The question here is which of 9 crystals of two elements has a band gap of 2.2 eV, within 0.1 eV, where the band gap is calculated with TASK in GPAW one candidate at a time. Before these calculations, all structures were relaxed with r2SCAN+rVV10. Below, each candidate is shown with its mean atomic mass, known beforehand.

| candidate | structure | mean atomic mass (u) |
|---|---|---|
| GeSe | Pnma | 75.80 |
| PbO | zinc blende | 111.60 |
| BS | R-3m | 21.44 |
| BN | P6_3/mmc | 12.41 |
| InS | R-3m | 73.44 |
| PbO | P4/nmm | 111.60 |
| AlS | R-3m | 29.52 |
| PbO | wurtzite | 111.60 |
| WSe2 | P6_3/mmc | 113.93 |

For crystals of two elements, earlier results suggest that the mean atomic mass and the band gap mostly move in opposite directions, so those with a higher mean atomic mass tend to have a smaller band gap. This guides the choice.

Starting with WSe2, the band gap is 1.4 eV.

Because the result is too low, we choose GeSe next, whose mean atomic mass of 75.80 u is lower. Its value is 1.4 eV.

Below target. The next choice is AlS, with a lower mean atomic mass of 29.52 u. Its result is 2.2 eV.

This is the crystal we were looking for, so the search ends here, after three runs.